### Selection of a crystal with a required band gap from crystals that contain yttrium

The aim is to identify, among 10 crystals that contain yttrium, one whose band gap equals 1.595 eV within 0.090 eV. Each candidate is calculated separately in VASP using optB88-vdW. The crystal structures had been relaxed with PBEsol before these calculations were performed.

The values of the mean atomic mass, known beforehand for all candidates, are given in the table below.

<table>
<tr><th>candidate</th><th>structure</th><th>mean atomic mass (u)</th></tr>
<tr><td>YPt4B</td><td>P6/mmm</td><td>147</td></tr>
<tr><td>YSc2In3N6</td><td>I4mm</td><td>51</td></tr>
<tr><td>YScAl2In2N6</td><td>Pm</td><td>42</td></tr>
<tr><td>YAl2Ga2InN6</td><td>Cm</td><td>40</td></tr>
<tr><td>YO</td><td>zinc blende</td><td>52</td></tr>
<tr><td>YPbPS</td><td>P4/mmm</td><td>90</td></tr>
<tr><td>YCo4B</td><td>P6/mmm</td><td>56</td></tr>
<tr><td>Y2Al3Ga3N8</td><td>Pm</td><td>36</td></tr>
<tr><td>Y2TaNbO8</td><td>P-4m2</td><td>48</td></tr>
<tr><td>YTaO4</td><td>I-4m2</td><td>56</td></tr>
</table>

Previous results for crystals that contain yttrium suggest that the band gap is mostly smaller when the mean atomic mass is higher, and the candidates are chosen accordingly.

YPbPS is taken as the starting candidate, and its band gap is found to be 0.000 eV.

This lies below the target. With its lower mean atomic mass of 40 u, YAl2Ga2InN6 is calculated next and gives 1.656 eV.

With this result inside the tolerance, the crystal sought has been found after two runs.